Target: a band gap of 1.77 eV for MgZnSe2 (P3m1), within 0.07 eV. To get there, the share of Mg replaced by Cd is changed and each run is calculated in GPAW with GLLB-SC. Structures used here were first relaxed at the LDA level. Runs can be done only at 0, 33.3, 66.7 and 100 %.

Beginning with 33.3 %, the value comes out at 2.78 eV.

Since the value is too high and the trend is unknown, a test run follows at 66.7 %: 2.31 eV.

Moving further in the same direction, to 100 %, gives 1.75 eV.

That is within the tolerance of the target, so the search stops here.